Which of 13 crystals of space group Pm has a minimum optical phonon frequency of 22.86 cm⁻¹, within 3.00 cm⁻¹? The minimum optical phonon frequency is calculated for one candidate at a time, with SevenNet-l3i5 in SevenNet 0.13.0. Earlier calculations give the bulk modulus of each candidate. The table lists them.

| candidate | bulk modulus (GPa) |
|---|---|
| CdGeH2O4 | 113.2 |
| NiPt3Si2Ge2 | 155.5 |
| La2YAlO6 | 77.8 |
| Cu9Ag3Sn4 | 98.5 |
| TiCo3Ru3Mo | 240.4 |
| Ru4Si3Ge | 205.3 |
| Co2Ni2SiGe3 | 160.7 |
| ZrSi3Ge2C2 | 116.2 |
| Cd4Fe2Te3Se3 | 43.6 |
| Ni3PdSi2Ge2 | 144.0 |
| PdRu3Si3Ge | 171.9 |
| ZrV3Si2Ge2 | 157.6 |
| CoCu4Ag | 142.5 |

Earlier results for crystals of space group Pm show that a higher bulk modulus mostly goes with a higher minimum optical phonon frequency. We use this to choose.

We begin with Cu9Ag3Sn4 and get 38.82 cm⁻¹. Above the target. The next candidate, La2YAlO6, has a lower bulk modulus of 77.8 GPa. It gives 59.99 cm⁻¹. The rule of thumb did not hold for La2YAlO6. Its result moved away from the target. The bulk modulus is not all that counts. The search goes on. With the result too high, we chose Cd4Fe2Te3Se3, whose bulk modulus of 43.6 GPa was lower. Its calculation gave 24.77 cm⁻¹. So this is the crystal we wanted. It meets 22.86 cm⁻¹.